The aim of this series is to determine at which biaxial strain in the plane normal to [001] the band gap of ZnSnO3 (R3c) reaches 1.19 eV, within 0.01 eV. Calculations with PBE in the unnamed plane-wave code are used to answer this. It should be noted that results can be obtained only at -4.43, -1.77, -1.52, -0.96 and 0 %.

The initial run was made at −0.96 % and produced 1.14 eV. The value falls short of the target, but from one run it cannot be told which way to go. A second calculation at −1.77 % was carried out for this reason and yielded 1.17 eV.

As the last step did not go far enough, though in the right direction, the next setting was −4.43 %. It produced 1.19 eV. The tolerance is met, and the search is accordingly closed.

The runs described above are listed below in the order in which they were carried out.

```
strain (%)  band gap (eV)
−0.96                1.14
−1.77                1.17
−4.43                1.19
```